The question is at which biaxial strain in the (010) plane the strain normal to the plane of LaYCuO4 (Aem2) reaches −2.2 %, within 0.2 %. Calculations with PBE in VASP 6.6.1 answer it. Calculations are available only at -2.4, -1.2, +1.2 and +2.4 %, so the answer must be chosen from these settings.

Starting at +1.2 % gives −1.1 %. The value so far is too high. Since a crystal that is stretched in a plane usually gets thinner across it, the next run uses +2.4 %, which gives −2.1 %. This agrees with the target of −2.2 % within the tolerance, so the search ends after two runs.